## The biaxial strain in the (0001) plane at which Ga3InSe3S (P3m1) attains a given mean nearest-neighbour distance

For Ga3InSe3S (P3m1), the aim is a mean nearest-neighbour distance of 2.4777 Å, within 0.0020 Å, by adjusting the biaxial strain in the (0001) plane. Each run is calculated with PBE+D3(BJ) in the unnamed code. Runs could be performed at -2.4, -1.2, 0, +1.2 and +2.4 % and at no other settings.

The first run, at -1.2 %, gives 2.4718 Å.

It is known that stretching a crystal usually moves its atoms apart. As the current value is too low, the next run uses 0 % and gives 2.4813 Å.

The target of 2.4777 Å lies between the results for the neighbouring settings -1.2 % and 0 %, yet neither comes within the tolerance. The closer is 0 %, with 2.4813 Å, and a straight line between the two results reaches the target at about -0.5 %.